The study searches 11 films with (11-20) faces that contain nitrogen for one with an ionisation energy of 6.3 eV, within 0.1 eV. We compute the ionisation energy for one candidate after another, using HSE06@PBE in GPAW 26.7.0. A relaxation with PBEsol precedes these calculations and fixes the structures.

From earlier calculations, the band gap of each candidate is known:

| candidate | crystal structure | film | band gap (eV) |
|---|---|---|---|
| NaSnN(11-20) | P6_3mc | 5.0 Å | 1.373 |
| Li3N(11-20) | P6/mmm | 12.6 Å | 1.636 |
| B2PN(11-20) | P3m1 | 7.2 Å | 1.835 |
| GaBN2(11-20) | R3m | 4.3 Å | 2.047 |
| Ga5In3Bi2N10(11-20) | – | 8 Å, Bi at the surface | 2.438 |
| Al2GaN3(11-20) | P3m1 | 9.4 Å | 3.513 |
| ZnSiN2(11-20) | P3m1 | 6.1 Å | 2.753 |
| Al5Ga3In2N10(11-20) | – | 8 Å, In at the surface | 2.461 |
| GaAlN2(11-20) | R3m | 7.8 Å | 3.197 |
| BN(11-20) | wurtzite | 3.8 Å | 3.563 |
| GaN(11-20) | R-3m | 9.4 Å | 1.365 |

Earlier work on films with (11-20) faces that contain nitrogen shows the ionisation energy mostly rising together with the band gap, so candidates with a larger band gap are expected to have a higher ionisation energy.

We begin with BN(11-20), which gives 7.1 eV. Too high. The next candidate, ZnSiN2(11-20), has a smaller band gap (2.753 eV) and yields 6.4 eV. This crystal is the one the search looks for, so it ends here.